Search over biaxial strain in the (010) plane for a target band gap of Al2GaInSbAsP2 (Cm)

The biaxial strain in the (010) plane giving a band gap of 0.378 eV ± 0.020 eV for Al2GaInSbAsP2 (Cm) is sought. Runs are made with r2SCAN in VASP 6.6.1. Calculations can be carried out at -3, -2, -1 and 0 % and at no other settings.

At 0 %, 0.339 eV is obtained. With the first value too low and the first setting already at the edge of the range, all remaining candidates lie on one side. The run at −2 % followed, giving 0.484 eV.

The linear estimate is about −0.5 %. Nearest setting: −1 %. Result: 0.421 eV. The results for the neighbouring settings −1 % and 0 % enclose the target of 0.378 eV, but neither lies within the tolerance, so no suitable setting was found. The nearer of the two is 0 %, which gave 0.339 eV. Interpolating linearly, the target is reached at about −0.5 %.